Finding a crystal with a set minimum direct gap among crystals that contain potassium

Which of 9 crystals that contain potassium reaches a minimum direct gap of 1.088 eV? A deviation of up to 0.200 eV is accepted. The candidates are calculated one after the other, using PBEsol in GPAW. The volume per atom of each candidate is known from earlier calculations. The values are listed below.

| candidate | structure | volume per atom (Å³) |
|---|---|---|
| K4CdBi2 | R-3m | 45.495 |
| K3SiCl7 | P4/mbm | 26.381 |
| KScO2 | R-3m | 13.418 |
| K3BiO3 | P2_13 | 20.764 |
| KAgBr2 | P-3m1 | 28.130 |
| K2SeOF4 | Cmcm | 15.926 |
| KCdCClO3 | P-6m2 | 16.104 |
| KY3TeSeS3 | P-6 | 39.021 |
| KNa2Cl3 | Immm | 24.695 |

Among crystals that contain potassium, a larger volume per atom mostly goes with a smaller minimum direct gap. Earlier results show this. The search uses it as a guide. Run 1: KScO2. Result: 4.102 eV. Too high. The next pick is KAgBr2, whose volume per atom is larger, at 28.130 Å³. It gives 2.222 eV. Linear estimate: volume per atom of about 37.004 Å³. Nearest remaining candidate: KY3TeSeS3, at 39.021 Å³. Result: 1.065 eV. This crystal matches the target of 1.088 eV. The search is complete after three runs.